The target is a mean nearest-neighbour distance of 2.4769 Å for Mg2GaNi3 (R-3m), with a tolerance of 0.0006 Å. The strain along [1-100] under uniaxial stress is varied, and each setting is calculated with LDA in SIESTA 5.4.2. Only the values 0, +1.5, +3 and +4.5 % can be sampled in the calculations.

The starting point is +1.5 %. It gives 2.4804 Å. The value is too high. A second run, at +4.5 %, is needed to see which way to go. It gives 2.4734 Å.

From a straight line through the last two points, the target lies at about +3.0 %. The run at +3 % gives 2.4769 Å. The target is reached at +3 %, where the value is 2.4769 Å. This took three runs.

The table below lists all runs in the order in which they were made.

| strain (%) | mean nearest-neighbour distance (Å) |
|---|---|
| 1.5 | 2.4804 |
| 4.5 | 2.4734 |
| 3 | 2.4769 |